Question: which of 13 crystals that contain fluorine reaches a volume per atom of 9.66 Å³, within 0.40 Å³? I compute candidates one by one using rVV10 in the unnamed plane-wave code. Below, I list the known mean atomic mass of every candidate.

\begin{tabular}{lrr}
\hline
candidate & structure & mean atomic mass (u) \\
\hline
Pb4NClF4 & Cm & 95.4 \\
PbF4 & C2/c & 56.6 \\
Ge4NClF4 & Cm & 41.6 \\
ZnH10C10N2F4 & P2\_1/c & 11.1 \\
SiH22C16Br6N2F2 & P-1 & 16.1 \\
AsH2C8SF3 & P-1 & 17.5 \\
H2C10SO2F4 & P-1 & 13.8 \\
CsLiZnF4 & P4/mmm & 40.2 \\
CsLiCdF4 & P4/mmm & 46.9 \\
PTeH2C8F3 & P-1 & 20.9 \\
MnSb2F12 & P-1 & 35.1 \\
SiF4 & C2/c & 20.8 \\
CuH12C4N20F2 & P4nc & 11.3 \\
\hline
\end{tabular}

Among crystals that contain fluorine, a higher mean atomic mass has mostly gone with a larger volume per atom in earlier results. This guides which candidate I try next.

Starting with CsLiCdF4, I obtain 19.86 Å³. Too high. I pick ZnH10C10N2F4, with a lower mean atomic mass of 11.1 u, and get 9.59 Å³. This crystal meets the target, which ends the search after two runs.